We look for the pressure at which ZrTiN2 (P4/mmm) has a mean nearest-neighbour distance of 2.216 Å. A result within 0.001 Å of this counts as a match. All runs use PBE in CP2K. To answer this, we work with a short list of settings: 0, 1.5, 3 and 6 GPa. No other settings can be used for the runs.

As a starting point we choose 0 GPa, and the calculation gives 2.224 Å. At this point the result is too high. Here a basic fact helps us: pressure usually brings the atoms closer together. Following it, we choose 3 GPa for the next run and obtain 2.216 Å. Because this is within the tolerance, the search is finished after two runs.